Searching among crystals that contain barium for a chosen mean nearest-neighbour distance

Which of these 10 crystals that contain barium has a mean nearest-neighbour distance of 2.858 Å, within 0.040 Å? To find out, we calculate the mean nearest-neighbour distance candidate by candidate, with PBE in VASP 6.6.1.

The following table shows the mean atomic mass for all candidates, taken as known.

```
candidate	mean atomic mass (u)
BaPbS2O8 (Pmc2_1)	45
BaSnO3 (Imma)	61
Ba2SrTi3O9 (Pm)	43
BaMn2PbO6 (P-6m2)	55
BaHfBiP (R3m)	139
Ba2VAlS6 (P4/mmm)	54
BaNa2MgPNO8 (P3)	27
BaSr3Sc2Nb2O12 (P4mm)	43
BaMgS2 (R-3m)	56
BaHfSiCl (R3m)	95
```

The choice is guided by what earlier results show for crystals that contain barium. Within this group, a higher mean atomic mass mostly comes with a larger mean nearest-neighbour distance. Our starting candidate is BaSr3Sc2Nb2O12. Its mean nearest-neighbour distance turns out to be 2.157 Å. The result is below the target. We therefore choose a candidate with a higher mean atomic mass, namely BaHfSiCl at 95 u, and obtain 2.847 Å. Since this falls within the tolerance, this crystal is the answer, found after two runs.